The aim here is to find the strain along [0001] under uniaxial stress that gives Mg2SnF6 (P-62m) a transverse strain of 0.263 %, within 0.030 %. All runs use LDA, in SIESTA. The available runs are limited to -1, -0.5, +0.5 and +1 %.

The first setting is +0.5 %. It gives -0.129 %. The result so far is too low. Since a crystal that is stretched in one direction usually shrinks across it, the next setting is -1 %. It gives 0.256 %. This lies close enough to the target of 0.263 %. The search stops after two runs.